**Finding the pressure that gives AlBiO3 (cubic perovskite) the band gap I want**

The question is at which pressure the band gap of AlBiO3 (cubic perovskite) reaches 1.58 eV, within 0.01 eV, and AM05 calculations in VASP 6.6.1 are used to find it. Only 0, 2.5, 5 and 10 GPa are available as settings for the runs.

The search begins at 0 GPa, which gives 1.53 eV. The first run used the setting at the very end of the range, and its result was too low, so the search continued with the settings on the only side left, beginning with 5 GPa. It gave 1.62 eV.

From a straight line through the last two runs, the target should be met at around 2.8 GPa. The closest setting is 2.5 GPa, and it gives 1.58 eV. That is within the tolerance of the target, so the search stops here.